Sought: the pressure at which NaLiTa2Ge2O10 (C2) has a minimum direct gap of 3.549 eV, within 0.010 eV. Calculations with PBEsol in Quantum ESPRESSO. The available settings are limited to 0, 2, 4 and 8 GPa.

The first run, at 0 GPa, gives 3.433 eV. 2 GPa is tried next, as the first run, made at the outermost setting, came out too low and left settings on one side only. Result: 3.477 eV. A straight line through the last two results points to about 5.3 GPa. The nearest setting, 4 GPa, gives 3.519 eV. Still short of the target after a step the right way. At 8 GPa, further on, the result is 3.588 eV. Neither 4 GPa nor 8 GPa, the two settings whose results enclose 3.549 eV, is within tolerance. 4 GPa is closer, giving 3.519 eV. A straight line between them places the target at approximately 5.7 GPa.